# Tuning the electronic permittivity of AlAs (zinc blende) through the share of As replaced by P

To find the share of As replaced by P at which AlAs (zinc blende) attains an electronic permittivity of 9.336, within 0.060, we performed a series of PBEsol calculations with VASP 6.6.1. Since runs are possible only at 0, 16.7, 66.7, 83.3 and 100 %, the answer is restricted to these values.

The first calculation, at 66.7 %, gives 8.726. As this falls short of the target and the direction of the dependence was not yet known, we made a second run at 100 % and obtained 8.320. From a linear estimate through the previous two runs, the target should lie at about 17 %. The closest setting that can be used is 16.7 %, and it gives 9.329. The result is thus within the tolerance, and the search concluded after three runs in total.